# Search for the pressure that gives CoRuSi4 (R-3m) a target density

The question is at which pressure the density of CoRuSi4 (R-3m) reaches 5.97 g/cm³, within 0.02 g/cm³. Calculations with PBEsol in Quantum ESPRESSO answer it. No runs can be made at settings other than 0, 4, 8 and 16 GPa.

The first setting is 0 GPa. It yields 5.55 g/cm³. The last result was too low. It follows from physics that pressure raises the density. The search accordingly proceeds to 4 GPa. The run gives 5.66 g/cm³. A linear estimate from the last two runs gives about 15.3 GPa. The closest setting available is 16 GPa. The run there gives 5.96 g/cm³. This lies within the tolerance. The search ends after three runs.